Which of 8 crystals with the rock-salt structure has a minimum direct gap of 1.10 eV, within 0.20 eV? To find out, the minimum direct gap is calculated with LAK in VASP 6.6.1, one candidate at a time. The structures themselves come from an earlier relaxation with r2SCAN. The mean atomic masses of all candidates are known from the start:

| candidate | mean atomic mass (u) |
|---|---|
| SrSe | 83.30 |
| ScN | 29.48 |
| ZnO | 40.69 |
| LiCl | 21.20 |
| MgO | 20.15 |
| PbS | 119.63 |
| YN | 51.46 |
| AlN | 20.49 |

The search is guided by earlier results for crystals with the rock-salt structure, in which a higher mean atomic mass usually came with a smaller minimum direct gap.

The search starts with LiCl, whose minimum direct gap turns out to be 7.66 eV. The result is too high. Aiming lower, we pick a candidate with a higher mean atomic mass, namely PbS with 119.63 u, and obtain 1.09 eV. That is close enough to the target to end the search, after two runs, with this crystal.